The search is for a crystal among 15 crystals of space group I-42m whose minimum optical phonon frequency is 68.4 cm⁻¹ within 4.0 cm⁻¹. Calculations with PET-OMat-S in UPET are done for one candidate at a time. Earlier calculations provide bulk modulus for all candidates, as summarised below.

| candidate | bulk modulus (GPa) |
|---|---|
| BaLi2SnSe4 | 30 |
| Na3BiO4 | 40 |
| HfCo4Ge6 | 135 |
| Mg2InCuS4 | 60 |
| TiCoCu2Se4 | 68 |
| TiCdCu2Te4 | 47 |
| BeAl2SiP4 | 85 |
| CoCu2SiTe4 | 49 |
| GaCu2AgSe4 | 59 |
| Al4As3P | 71 |
| AlFe6AsN2 | 132 |
| Mn2GaAgSe4 | 50 |
| Mg2GaCuSe4 | 52 |
| ScZn2CuSe4 | 57 |
| NaGa2CuTe4 | 34 |

Since earlier results for crystals of space group I-42m show that a higher minimum optical phonon frequency is mostly found together with a higher bulk modulus, the candidates were chosen accordingly.

Starting with BeAl2SiP4, a value of 165.4 cm⁻¹ is found. The value is too high. A candidate with a lower bulk modulus, BaLi2SnSe4 at 30 GPa, was calculated next and yields 60.5 cm⁻¹. A linear estimate from the last two results places the target near a bulk modulus of 34 GPa. The closest remaining candidate is NaGa2CuTe4, at 34 GPa, which gives 33.3 cm⁻¹. Against expectation from bulk modulus, the result for NaGa2CuTe4 is further off. Thus bulk modulus is not all that counts, and the search proceeds. As the result is below the target, Mg2InCuS4 was chosen next for its higher bulk modulus (60 GPa). This gives 79.5 cm⁻¹. From a straight line through the two most recent results, a bulk modulus of about 54 GPa is expected to meet the target. Mg2GaCuSe4, with 52 GPa, is nearest among those left and yields 66.7 cm⁻¹. This crystal meets the tolerance and is the one that was looked for.